# The biaxial strain in the (001) plane that brings Ni8Si5Ge3 (Pm) to the wanted mean nearest-neighbour distance

At what biaxial strain in the (001) plane does Ni8Si5Ge3 (Pm) reach a mean nearest-neighbour distance of 2.2742 Å, to within 0.0007 Å? I run PBEsol calculations in the unnamed code to answer that. Keep in mind that the setup allows -2.25, -1.5, -0.75 and 0 % and nothing else.

The first result, at -0.75 %, is 2.2795 Å. So far the value comes out too high. I choose -2.25 % next because stretching a crystal usually moves its atoms apart, and it gives 2.2704 Å. A straight line through the last two results points to about -1.62 %. I run -1.5 %, the closest setting available, and it gives 2.2746 Å. The run at -1.5 % gives 2.2746 Å, close enough to 2.2742 Å. I need three runs to get there.

The table below lists all the runs I describe above, in the order I ran them.

```
strain (%)  mean nearest-neighbour distance (Å)
-0.75                                    2.2795
-2.25                                    2.2704
-1.5                                     2.2746
```